Runs with r2SCAN in VASP determine at which thickness of a film with (110) faces the work function of WSi2 (I4/mmm) comes to 4.256 eV, within 0.005 eV. Runs are possible only at the following settings: 4.5, 6.8, 9.1 and 11.3 Å.

The search starts at 6.8 Å, with a result of 4.321 eV. The result lies above the target, and a single run gives no direction. The run at 4.5 Å gives 4.365 eV.

The last step went the wrong way. On the other side, 9.1 Å gives 4.320 eV. Going further, to 11.3 Å, gives 4.256 eV. This meets the target within the tolerance. The search ends after four runs.